## Selecting from crystals that contain thallium by effective hole mass

Among 9 crystals that contain thallium, one with an effective hole mass of 0.52 mₑ, within 0.04 mₑ, is sought. Candidates are calculated one at a time with r2SCAN in VASP 6.6.1. The following table gives, for each candidate, the band gap obtained in earlier calculations.

| candidate | structure | band gap (eV) |
|---|---|---|
| Y2Tl2S3O | Pm | 1.7 |
| KTlI2 | P-3m1 | 3.4 |
| NbTlPt | half-Heusler | 0.9 |
| TlBO3 | R-3c | 1.2 |
| TlF | rock salt | 2.4 |
| YTlS2 | R-3m | 1.8 |
| AlGaTlP3 | P3m1 | 0.9 |
| TlGeI3 | cubic perovskite | 0.3 |
| Ta2NbTl3B2O12 | Amm2 | 2.4 |

The choice is guided by earlier results for crystals that contain thallium, in which the effective hole mass is mostly larger where the band gap is larger.

The calculation for NbTlPt, taken first, yields 0.22 mₑ. Since the result is too low, Y2Tl2S3O is taken next, with its larger band gap of 1.7 eV. It gives 0.45 mₑ. The last two results, joined by a straight line, point to a band gap of about 1.9 eV. Of the remaining crystals, YTlS2, with 1.8 eV, is closest and gives 0.36 mₑ. Contrary to the rule of thumb, YTlS2 lies further from the target, which shows that the band gap does not decide alone. The search continues. Since the result is too low, TlF is taken next, with its larger band gap of 2.4 eV. It gives 0.51 mₑ. The crystal sought is thus found, its value meeting the target of 0.52 mₑ within the tolerance.